**Target band gap of Cu2Ag3Cl5 (C2/m): scan in share of Ag replaced by Li**

For Cu2Ag3Cl5 (C2/m), the share of Ag replaced by Li is varied until the band gap is within 0.05 eV of 0.85 eV. All runs use PBEsol in GPAW. Calculations are available only at 0, 33.3, 66.7 and 100 %.

At 100 %, the first calculation yields 1.60 eV. The search started at an end of the setting range. That run gave a value above the target, so the remaining candidates all lie on one side of it. 66.7 % is next and gives 1.06 eV. The last step moved in the right direction but not far enough. The next run, at 0 %, gives 0.65 eV. A straight line through the last two runs reaches the target at about 33 %. The nearest available setting is 33.3 %, which gives 0.84 eV. This value meets the target within the tolerance, and the search is finished after four runs.